# Finding the biaxial strain in the (001) plane that gives CsI (rock salt) the wanted band gap

The question is at which biaxial strain in the (001) plane the band gap of CsI (rock salt) reaches 3.99 eV, within 0.01 eV. I answered it with PBEsol calculations in Quantum ESPRESSO. We can only run at -3, -1.5, 0, +1.5 and +3 %, which means the closest match among those is the best we can report.

At 0 %, the first calculation comes out at 3.92 eV. The value is below the target, but a single run doesn't show the direction. A second run at +3 % gives 3.78 eV. From the last two runs, a linear estimate gives about -1.5 %. The next run is at -1.5 %, the closest setting available, and it gives 3.96 eV. That moved the right way but not far enough, so the next run is further on, at -3 %. It gives 3.99 eV. Good enough, as it's inside the tolerance, and the search ends there.

For reference, this table lists every run from above in the order they were done.

```
strain (%)  band gap (eV)
0                    3.92
3                    3.78
-1.5                 3.96
-3                   3.99
```